**Electron mean free path at 300 K of NbGa3 (I4/mmm) as a function of biaxial strain in the (001) plane**

The search described here concerns the biaxial strain in the (001) plane at which the electron mean free path at 300 K of NbGa3 (I4/mmm) attains 23.52 nm, allowing a deviation of 0.20 nm. It relies on calculations with PBEsol, run in the unnamed plane-wave code. Only the settings -1.5, -0.75, 0, +0.75 and +1.5 % are accessible to calculation.

The starting point is +1.5 %, which gives 23.05 nm.

The search began at the edge of the range of settings, where the computed value proved too low. All remaining candidates lie on a single side, and among them +0.75 % is examined next, with a result of 24.13 nm. Between the neighbouring settings +0.75 % and +1.5 % the computed value passes through the target of 23.52 nm, but neither calculation comes within the tolerance. The best available result is that of +1.5 %, at 23.05 nm, while a linear estimate between the two places the target near +1.17 %.